For SiGe (R-3m), the aim is to find the biaxial strain in the (0001) plane at which the volume per atom comes to 22.3 Å³, within 0.1 Å³, using MACE-MPA-0 calculations in MACE 0.3.16. Only the settings -0.75, 0, +0.75 and +1.5 % were available for the runs.

With −0.75 % as the first setting, the result is 21.4 Å³. It is known that stretching a crystal usually gives it more volume. With the present value too low, the next run therefore uses +0.75 %, which yields 21.9 Å³. Drawing a straight line through the last two results puts the target at about +1.95 %, so the next run is at +1.5 %, the nearest setting available. It gives 22.2 Å³. The tolerance is satisfied at this point, which concludes the search.